Matching a required maximum zone-centre phonon frequency without LO shift across crystals of space group C2

We sought to identify which of 11 crystals of space group C2 has a maximum zone-centre phonon frequency without LO shift of 600 cm⁻¹, to within 20 cm⁻¹, by calculating the maximum zone-centre phonon frequency without LO shift of one candidate at a time with PET-OMat-S in UPET.

For reference, the previously calculated mean nearest-neighbour distance of each candidate is given in the table.

```
candidate    mean nearest-neighbour distance (Å)
InAu10Bi                                   2.901
Cu3Pt7                                     2.693
Si11Sn                                     2.381
NaFeP2S7                                   2.162
Ge3Sn3N8                                   1.903
Hf3Si3N8                                   1.805
TiMoN2                                     2.088
In2CoAuSn6                                 2.718
HfTi3Si4Ge4                                2.589
TiSn3Se2S6                                 2.540
TiTaSi2Ge2                                 2.599
```

The selection relied on a trend seen in earlier results for crystals of space group C2, in which a larger mean nearest-neighbour distance usually accompanies a lower maximum zone-centre phonon frequency without LO shift.

The search started with Si11Sn, yielding 496 cm⁻¹. Since the value was too low, NaFeP2S7 was calculated next, its mean nearest-neighbour distance of 2.162 Å being smaller. The result was 563 cm⁻¹. A linear estimate based on the two latest results puts the target near a mean nearest-neighbour distance of 2.041 Å. The nearest remaining candidate is TiMoN2, with 2.088 Å, which yielded 603 cm⁻¹. This crystal thus satisfies the target of 600 cm⁻¹ and concludes the search.